To establish the biaxial strain in the (111) plane that gives BAs (zinc blende) a volume per atom of 13.58 Å³, within 0.04 Å³, a series of optB88-vdW calculations is run in CP2K. Calculations are available only at -1.6, -0.8, 0, +0.8 and +1.6 %.

Starting at 0 %, the calculation gives 14.00 Å³. Because stretching a crystal usually gives it more volume, a value that is too high points to -1.6 % as the next setting. This run gives 13.60 Å³. The value is thus close enough to the target of 13.58 Å³, and the search concludes.